At which biaxial strain in the (001) plane does the minimum direct gap of K4AlCuF8 (C2/m) reach 1.85 eV? A deviation of 0.01 eV is allowed. The runs use PBEsol in GPAW. The settings at which a calculation may be performed are restricted to -3, -2, -1 and 0 %.

The first run is at 0 %. It gives 1.68 eV.

The first value was too low. It came from a setting at the end of the range. Every other setting lies on the same side. We try −2 % and get 1.79 eV.

A straight line through the last two runs reaches the target at about −3.1 %. The nearest available setting is −3 %. It gives 1.85 eV.

The target is 1.85 eV, and this is within the tolerance. We stop here.